## Strain along [010] under uniaxial stress as a control on the minimum direct gap of AlGa4As5 (Cm)

Using PBE0@PBE in GPAW 26.7.0, the strain along [010] under uniaxial stress is varied until the minimum direct gap of AlGa4As5 (Cm) lies within 0.01 eV of 1.78 eV. Before these calculations, all structures were relaxed with PBE. Only the settings -2, -1, 0, +1 and +2 % were available for the runs.

The search begins at 0 %, with a result of 1.68 eV. This is too low, and one run does not show which way to go, so a second run is made at +1 %. It gives 1.58 eV. Drawing a straight line through the last two results puts the target at about -1.0 %. Of the available settings, -1 % is nearest, and it gives 1.76 eV. Moving in the right direction but falling short, the search continues at -2 %, which gives 1.78 eV. Here the target of 1.78 eV is met within the tolerance, after four runs in total.

All runs described above are listed below in the order in which they were made.

| strain (%) | minimum direct gap (eV) |
|---|---|
| 0 | 1.68 |
| 1 | 1.58 |
| -1 | 1.76 |
| -2 | 1.78 |